The search covers 9 crystals that contain gallium and stops at one whose maximum zone-centre phonon frequency without LO shift is 667.08 cm⁻¹, within 10.00 cm⁻¹. Calculations use MACE-MPA-0 in MACE 0.3.16, one candidate per run.

For all candidates, the mean atomic mass is known beforehand:

| candidate | structure | mean atomic mass (u) |
|---|---|---|
| YGa2In3N6 | P3m1 | 54.74 |
| Ga3In5Pd4 | P-43m | 100.75 |
| Sc2GaInO6 | Cm | 37.04 |
| Al2GaSbP2 | P3m1 | 51.23 |
| GaInS3 | R32 | 56.14 |
| AlGa2Sb3 | Imm2 | 88.62 |
| Al2Ga3SbP4 | R3m | 50.88 |
| LiGaNi3Cu3 | Amm2 | 55.42 |
| Ga2Cd3SnO8 | Cm | 51.67 |

The choice of candidate follows a trend from earlier results for crystals that contain gallium: where the mean atomic mass is higher, the maximum zone-centre phonon frequency without LO shift is mostly lower.

First calculated is Al2Ga3SbP4. Its maximum zone-centre phonon frequency without LO shift comes out as 428.15 cm⁻¹.

Too low. The next candidate, Sc2GaInO6, has a lower mean atomic mass of 37.04 u and gives 663.56 cm⁻¹.

The result for Sc2GaInO6, 663.56 cm⁻¹, lies within the tolerance, and the search stops after two runs.